**Selection of a crystal by maximum zone-centre phonon frequency without LO shift from crystals of three elements**

Which of 9 crystals of three elements has a maximum zone-centre phonon frequency without LO shift of 594.74 cm⁻¹, within 20.00 cm⁻¹? The maximum zone-centre phonon frequency without LO shift is calculated with PET-OMAD-S in UPET 0.3.1, one candidate at a time.

The mean atomic mass of every candidate is already known and is listed below.

```
candidate        mean atomic mass (u)
NbWO4 (I-4m2)                    56.8
TiVGe2 (Pmm2)                    61.0
GaIn4N5 (Imm2)                   59.9
In2Au3Sn (C2/m)                 156.5
Ba3Se2S (Immm)                  100.3
CaAgAs (P-62m)                   74.3
WMoC (Pmn2_1)                    97.3
CrW3O12 (R-3)                    49.7
W3MoSi8 (P2/m)                   72.7
```

The search is guided by earlier results for crystals of three elements, in which a higher mean atomic mass mostly came with a lower maximum zone-centre phonon frequency without LO shift. Run 1: W3MoSi8, with a maximum zone-centre phonon frequency without LO shift of 422.22 cm⁻¹. Below target, so the next candidate is NbWO4, with a lower mean atomic mass of 56.8 u. It gives 601.00 cm⁻¹. This matches 594.74 cm⁻¹ within the tolerance. The search ends here.